A search among films with (11-20) faces for a given electron affinity

The following question is considered: which of 13 films with (11-20) faces has an electron affinity of 3.777 eV, within 0.100 eV? The electron affinity is obtained with PBE in GPAW 26.7.0, one candidate after another.

Values of the band gap are available from earlier calculations for all candidates and are summarised in the following table.

| candidate | crystal structure | film | band gap (eV) |
|---|---|---|---|
| In2SbAs(11-20) | P3m1 | 6.8 Å | 0.8 |
| LuY2Ni3Sb3(11-20) | P3m1 | 4.5 Å | 0.3 |
| AlIn2P3(11-20) | P3m1 | 4.1 Å | 2.0 |
| In2AsP(11-20) | P3m1 | 6.4 Å | 1.2 |
| Zn4TeSe2S(11-20) | P3m1 | 10.2 Å | 1.6 |
| Al5Ga5Sb4As6(11-20) | – | 10 Å, Sb at the surface | 0.4 |
| Ba2SO(11-20) | P3m1 | 9.2 Å | 2.1 |
| GeSn(11-20) | R-3m | 8.8 Å, H-capped | 0.3 |
| B2SbP(11-20) | P3m1 | 8.7 Å | 0.4 |
| Tl3ICl2(11-20) | P-6m2 | 4.6 Å | 2.8 |
| Sr2NF(11-20) | – | 8 Å, F at the surface | 0.6 |
| AlInP2(11-20) | R3m | 16.2 Å | 1.3 |
| CsNaCl2(11-20) | R-3m | 4.4 Å | 4.5 |

In earlier results for films with (11-20) faces, the electron affinity mostly falls as the band gap rises, a larger band gap going with a smaller electron affinity. This trend guides the selection.

The calculation is first performed for B2SbP(11-20), yielding an electron affinity of 4.489 eV.

Since the value exceeds the target, a candidate with a larger band gap is chosen, namely AlInP2(11-20) (1.3 eV). The calculation yields 4.013 eV.

If the last two results are joined by a straight line, the target corresponds to a band gap of about 1.7 eV. Among the remaining crystals, Zn4TeSe2S(11-20), at 1.6 eV, lies nearest. It yields 3.799 eV.

Since this value lies within the tolerance, the crystal is identified as the one that was sought, three runs having been made in all.